The question is which of 9 crystals of space group I4/mmm has a density of 4.02 g/cm³, within 0.20 g/cm³. The density is calculated with PBE in VASP, one candidate at a time.

Each candidate comes with a known mean atomic mass, listed here.

```
candidate  mean atomic mass (u)
HoAuF4                    72.98
MgTl2O2                   93.01
Tl2As                    161.23
Sn2Sb3Te                 121.72
Mg3ZrN2                   32.03
LiB4O2                    11.74
Co                        58.93
TiB3                      20.07
Ru2Sb                    107.97
```

Earlier results for crystals of space group I4/mmm show that those with a higher mean atomic mass mostly have a higher density, and this guides the choice of candidates. First, LiB4O2 is calculated, giving a density of 2.22 g/cm³. This is too low, so a crystal with a higher mean atomic mass is next: Co, with 58.93 u. It gives 9.01 g/cm³. A linear estimate from the last two results places the target near a mean atomic mass of 24.25 u. The closest remaining candidate is TiB3 (20.07 u), which yields 3.98 g/cm³. With this result the crystal sought is found, and no further candidates are examined.